## Tuning the minimum direct gap of AlGaIn2P4 (R3m) by biaxial strain in the (0001) plane

The question is which biaxial strain in the (0001) plane gives AlGaIn2P4 (R3m) a minimum direct gap of 0.75 eV, allowing a deviation of 0.01 eV. I answer it with VASP 6.6.1, at the PBEsol level. Only the settings -1.6, -0.8, 0, +0.8 and +1.6 % are open to calculation.

The first run, at 0 %, gives 0.82 eV. The value is above the target. A single run does not tell me the direction, so I try +0.8 % next and get 0.77 eV. That moved toward the target without reaching it. I continue in the same direction to +1.6 % and get 0.72 eV. I end the search without a match. Between +0.8 % and +1.6 %, two neighbouring settings, the result passes 0.75 eV, yet both fall outside the tolerance. Of the two, +0.8 % comes closest with 0.77 eV. Interpolating linearly, I place the target at about +1.12 %.

All runs mentioned above appear in the following table in the order of their making.

| strain (%) | minimum direct gap (eV) |
|---|---|
| 0 | 0.82 |
| 0.8 | 0.77 |
| 1.6 | 0.72 |